The task is to find the pressure at which ZrO2 (fluorite) has a minimum direct gap of 3.67 eV, within 0.01 eV, using PBE in SIESTA. Calculations are available only at the following settings: 0, 2, 4 and 6 GPa.

The search begins at 2 GPa, with a result of 3.71 eV. A second run is needed to find the direction, since the value is too high. At 6 GPa it gives 3.76 eV. The last two runs, joined by a straight line, meet the target at about -1.2 GPa. The run at 0 GPa, the nearest available, gives 3.67 eV. The target of 3.67 eV is thus met within the tolerance, and the search stops here.

All runs, in the order performed, are collected in the table below.

| pressure (GPa) | minimum direct gap (eV) |
|---|---|
| 2 | 3.71 |
| 6 | 3.76 |
| 0 | 3.67 |